# The biaxial strain in the (001) plane at which ZnGeN2 (Pna2_1) attains a given minimum direct gap

The question is at which biaxial strain in the (001) plane the minimum direct gap of ZnGeN2 (Pna2_1) reaches 2.085 eV, within 0.020 eV. Calculations with r2SCAN in VASP 6.6.1 answer it. Before these calculations, the structures were relaxed with PBEsol. Calculations are available only at 0, +1.5, +3 and +4.5 %.

The initial run at 0 % yields 2.182 eV. The value from the first run, made at an extreme setting, exceeds the target. With the search thus confined to one side, +3 % follows and gives 1.902 eV.

Drawn through the last two runs, a straight line meets the target at about +1.0 %. The next run is at +1.5 %, the nearest setting, and gives 2.092 eV. This lies within the tolerance, and the search ends after three runs.